Here the question is which of 11 crystals that contain gallium has a formation energy of -1.590 eV/atom, within 0.080 eV/atom. To answer it, I calculate the formation energy with BLYP in SIESTA, one crystal at a time. The table shows the volume per atom of the candidates, taken from earlier calculations.

```
candidate	volume per atom (Å³)
V3Ga (Pm-3n)	14.22
ScAl2GaN4 (Pm)	12.29
Ta3Ga (Pm-3n)	18.08
YAlGa2N4 (Cmm2)	13.51
AlGa2In3Cu6O12 (P-31m)	13.30
GaInO3 (R-3)	12.21
YAl2Ga4InN8 (Cm)	13.26
Al2GaIn3Cu6O12 (P-31m)	13.07
ScGa2BiO6 (R3)	12.55
LaGa2BiO6 (R3)	13.10
YAl2GaN4 (Pm)	13.20
```

Among crystals that contain gallium, a larger volume per atom mostly goes with a higher formation energy, as earlier results show. This tells me which candidate to try. My first calculation is for Ta3Ga, and it gives 0.000 eV/atom. To bring the value down, I go to a crystal with a smaller volume per atom: V3Ga (14.22 Å³). It gives -0.103 eV/atom. The result lies above the target. Next I take GaInO3, with a smaller volume per atom of 12.21 Å³, and obtain -1.605 eV/atom. That matches the target of -1.590 eV/atom, and I stop after three runs.